**Matching a desired bulk modulus within a set of crystals of the Cu3Au type**

Here we search 9 crystals of the Cu3Au type for one with a bulk modulus of 139.57 GPa, accepting a deviation of 8.00 GPa. The calculations, made one candidate at a time, use PBE in SIESTA. Before we begin, it is helpful to see the mean nearest-neighbour distance of each candidate. The values in the table come from earlier calculations.

| candidate | mean nearest-neighbour distance (Å) |
|---|---|
| ZrIr3 | 2.812 |
| Mg3Hg | 3.094 |
| NbZn3 | 2.772 |
| FeNi3 | 2.504 |
| Au3Pd | 2.901 |
| HfAg3 | 3.002 |
| La3In | 3.609 |
| Ag3Sb | 3.048 |
| ScIr3 | 2.788 |

To choose among the candidates, we can draw on earlier results for crystals of the Cu3Au type. In these, crystals with a larger mean nearest-neighbour distance mostly have a lower bulk modulus.

Our starting candidate is Mg3Hg, whose bulk modulus is found to be 53.05 GPa. We are below the target, so we look for a smaller mean nearest-neighbour distance. The choice falls on NbZn3, with 2.772 Å, which gives 138.91 GPa. With this result we have found the crystal we were looking for, and no further candidates need to be examined.